**Finding a crystal with a set Young's modulus among crystals that contain nickel**

Using MACE-MPA-0 in MACE 0.3.16, I calculate the Young's modulus of one candidate at a time, looking among 13 crystals that contain nickel for a value of 98 GPa within 6 GPa. Known volumes per atom from earlier calculations, one per candidate:

| candidate | volume per atom (Å³) |
|---|---|
| TiNiS2 (Imm2) | 14.852 |
| Fe2NiCu (P4/mmm) | 11.703 |
| FeCo2Ni2Ru (Pm) | 11.687 |
| Al2CoNi (P2_1) | 12.144 |
| MnFe2Ni (P4/mmm) | 11.155 |
| Co3Ni4Cu (P3m1) | 11.058 |
| Al2NiB6 (R-3m) | 8.226 |
| FeNi2Pt (P4mm) | 12.609 |
| Fe2NiPt (R3m) | 13.027 |
| Mn2Fe2CoNiPt2 (Pc) | 13.002 |
| NiPt5SiGe2 (Pm) | 14.931 |
| Fe2NiMo2Si4 (P3m1) | 13.916 |
| Fe3Ni8Ru (C2/m) | 11.487 |

I rely on a trend from earlier results for crystals that contain nickel: those whose volume per atom is larger mostly have a Young's modulus that is lower.

1. The first candidate is Al2NiB6, and its Young's modulus comes out as 143 GPa.
2. That is too high, so I turn to a crystal with a larger volume per atom: Co3Ni4Cu, at 11.058 Å³. It gives 220 GPa.
3. Against the rule of thumb, Co3Ni4Cu moved the value away from the target. The volume per atom does not decide everything. With the value too high, a candidate with a larger volume per atom follows. NiPt5SiGe2, whose volume per atom is 14.931 Å³, gives 94 GPa.

It matches the target of 98 GPa, and I stop after three runs.